Which of 12 crystals that contain niobium has a density of 3.712 g/cm³, within 0.200 g/cm³? I calculated the density with PBE in SIESTA, one candidate at a time.

The mean atomic mass is already known for all candidates, as listed here:

```json
[
  {"candidate": "Hf2TiNbO8 (P-1)", "mean atomic mass (u)": 52.15},
  {"candidate": "NbMoN2 (Imm2)", "mean atomic mass (u)": 54.22},
  {"candidate": "ZrNbN2 (P4/mmm)", "mean atomic mass (u)": 53.04},
  {"candidate": "NbVN2 (Pmm2)", "mean atomic mass (u)": 42.97},
  {"candidate": "TaNbP2O8 (Immm)", "mean atomic mass (u)": 38.65},
  {"candidate": "Ba2LaNbO6 (C2/m)", "mean atomic mass (u)": 60.25},
  {"candidate": "NbW2Si6 (Fmmm)", "mean atomic mass (u)": 69.90},
  {"candidate": "TiNbS4 (Cmmm)", "mean atomic mass (u)": 44.84},
  {"candidate": "LiNb2AgO6 (R32)", "mean atomic mass (u)": 39.66},
  {"candidate": "NaNbO3 (R-3)", "mean atomic mass (u)": 32.78},
  {"candidate": "Li4NbO4 (I4/m)", "mean atomic mass (u)": 20.52},
  {"candidate": "ZrNbMo2 (Heusler)", "mean atomic mass (u)": 94.01}
]
```

In earlier results for crystals that contain niobium, a higher mean atomic mass is mostly paired with a higher density. I used that pattern to decide which candidate to try.

The search opens with ZrNbMo2, whose density turns out to be 8.807 g/cm³.

That is too high, so next comes a crystal with a lower mean atomic mass: TiNbS4, with 44.84 u. It gives 3.690 g/cm³.

This crystal fits the target of 3.712 g/cm³, and I stopped there after two runs.